### Which of the crystals of space group I4_1md has the wanted formation energy?

We have 10 crystals of space group I4_1md. We look for one with a formation energy of −1.3008 eV/atom, within 0.0800 eV/atom. Each candidate is calculated separately with PBEsol, using VASP. The table lists the volume per atom for each candidate. These values come from earlier calculations.

| candidate | volume per atom (Å³) |
|---|---|
| TaAs | 17.08 |
| BaSrS3 | 26.28 |
| TaAlO4 | 10.33 |
| TiWN | 11.75 |
| SiCO4 | 9.51 |
| BaPdTe | 28.32 |
| GeSnO4 | 10.84 |
| Sr2S3 | 24.14 |
| TiVO4 | 10.04 |
| ZrSiO4 | 10.29 |

For crystals of space group I4_1md, earlier results link the two properties: a larger volume per atom mostly comes with a higher formation energy. This tells us which candidate to try.

1. Start with TaAs. Its formation energy is −0.5960 eV/atom.
2. This is too high. So we pick a crystal with a smaller volume per atom: TaAlO4, with 10.33 Å³. It gives −2.9938 eV/atom.
3. We are too low. A crystal with a larger volume per atom should help. TiWN has 11.75 Å³ and gives −0.9056 eV/atom.
4. A linear estimate from the last two results gives a volume per atom of about 11.48 Å³. Among the crystals left, GeSnO4 is nearest, at 10.84 Å³. There we get −1.7372 eV/atom.

After four runs, the search ends without a match for −1.3008 eV/atom. The volume per atom we need lies between 10.84 Å³ and 11.75 Å³. This follows from the results and the rule that guided the search. No untried candidate lies in that window. The closest value we found was −0.9056 eV/atom, for TiWN.